The biaxial strain in the (010) plane at which W3MoS8 (Imm2) reaches a target band gap

The aim is to find the biaxial strain in the (010) plane that brings the band gap of W3MoS8 (Imm2) to 1.01 eV within 0.03 eV. We calculate this with GFN1-xTB in tblite 0.8.0. We compute this quantity only at -2, -1, 0, +1 and +2 %.

We start at 0 % and obtain 1.42 eV. A second run at +1 % gives 1.21 eV. It is needed because the first value is too high and one run does not show which way to move.

The straight line through the two most recent points crosses the target at roughly +2.0 %. Running at +2 %, as close as the settings allow, gives 1.01 eV. The result meets the tolerance, and no further runs are needed.